Calculations at the PET-MAD-S 1.6 level in UPET 0.3.1 are used here to find, one by one, which of 10 crystals that contain copper has a density of 6.773 g/cm³, within 0.200 g/cm³. For all candidates the mean atomic mass is known in advance, as the table shows.

```
candidate   structure  mean atomic mass (u)
MgCu2O3          Pmmn                  33.2
Cu2HgSiTe4      I-42m                 108.3
Cu6MoSnS8          Pm                  53.3
CuAu2Sn        P2_1/m                 144.0
GaInCu2Te4        I-4                 102.8
LaCuSb2        P4/nmm                 111.5
Ti4Cu3Ag         Amm2                  61.2
CaCu2          I4/mmm                  55.7
Mg3Cu5           C222                  48.8
NiCu4            C2/m                  62.6
```

The choice of candidates draws on earlier results for crystals that contain copper, in which those with a higher mean atomic mass mostly show a higher density. For the first candidate, NiCu4, the density comes out at 9.274 g/cm³. Since the result is too high, Mg3Cu5 is chosen next for its lower mean atomic mass of 48.8 u, and it gives 5.792 g/cm³. Joining the last two results by a straight line gives a mean atomic mass of about 52.7 u. Cu6MoSnS8, with 53.3 u, is nearest among those left and yields 4.712 g/cm³. The result for Cu6MoSnS8 moved away from the target, against the rule of thumb, so mean atomic mass is not all that counts. The search goes on. Since the result is too low, Ti4Cu3Ag is chosen next for its higher mean atomic mass of 61.2 u, and it gives 6.853 g/cm³. Here the result is within the tolerance around the target 6.773 g/cm³, so this is the crystal sought.